At which biaxial strain in the (11-20) plane does the minimum direct gap of KSrCO3F (P-6m2) come to 4.07 eV, to within 0.01 eV? We answer this question with LAK calculations in VASP. The crystal structures used here had previously been relaxed with PBE. The search is restricted to the settings at which runs can be performed, namely 0, +1, +2 and +3 %.

Starting at 0 %, we obtain 4.22 eV. The first run was made at the extreme setting, and the value obtained is too high. Only settings on one side remain, so +1 % is taken next. It gives 4.18 eV. Drawing a straight line through the two most recent points, we expect the target at roughly +3.7 %. The closest setting we can use is +3 %. It gives 4.07 eV. The result is within the tolerance, so the target of 4.07 eV is met and no further runs are needed.